**A crystal with a set electron affinity among films that contain tellurium**

Candidates: 13 films that contain tellurium. Wanted: an electron affinity of 4.25 eV, tolerance 0.04 eV. The electron affinity is computed candidate by candidate with HSE06 in VASP. Before these calculations, the geometries were relaxed with r2SCAN. The following table gives the band gap of each candidate. All values come from earlier calculations.

```
candidate          crystal structure   film  band gap (eV)
Hg5TeSe4(100)                  I-4m2  6.6 Å            1.3
Pb4Te2SeS(010)                  C2/m  6.6 Å            0.4
Sc2Ge2Te4Se(010)                  Cm  8.6 Å            1.6
GeSn4Te4Se(11-20)                R3m  8.7 Å            1.1
Sn3TeSe2(100)                   Immm  4.4 Å            1.3
Mg2Zn2CdTe5(010)                Imm2  8.9 Å            2.7
ZnCd4Te4Se(11-20)                R3m  4.5 Å            2.8
Ge2Sb2Te5(010)                    Cm  6.0 Å            1.0
CdPb4Te4S(11-20)                 R3m  4.4 Å            1.9
Zn4HgTe5(11-20)                  R3m  8.7 Å            2.2
LaBiTe2O(110)                 P4/nmm  8.5 Å            0.9
Mg2Cd3Te5(11-20)                 R3m  6.9 Å            2.6
SnTe(110)                  rock salt  4.5 Å            1.4
```

Known trend for films that contain tellurium: as band gap rises, electron affinity mostly falls. The choice of candidates follows this. The first candidate is ZnCd4Te4Se(11-20). Its electron affinity comes out as 3.19 eV. The value is too low, so the search moves to a smaller band gap. Pb4Te2SeS(010) has 0.4 eV, and its result is 4.24 eV. This is the crystal that was looked for. The search ends here.